Here the target is a lattice parameter c of 12.423 Å for LiNbS2 (P6_3/mmc), within 0.020 Å, and the quantity we vary is the pressure. Calculations are done with PBE in VASP. Keep in mind that calculations are available only at 0, 2, 4 and 8 GPa, so the answer has to be one of these settings.

The first run, at 0 GPa, gives 12.913 Å. So far the result is too high. Recall that pressure usually shortens the lattice parameters. Following that, we try 2 GPa next and obtain 12.772 Å. Drawing a straight line through the last two results, we expect the target at about 7.0 GPa. The nearest setting we can use is 8 GPa, and it gives 12.435 Å. That is close enough to the target of 12.423 Å, and the search ends after three runs.

The table below lists all runs described above, in the order in which they were made.

```
pressure (GPa)   c (Å)
0               12.913
2               12.772
8               12.435
```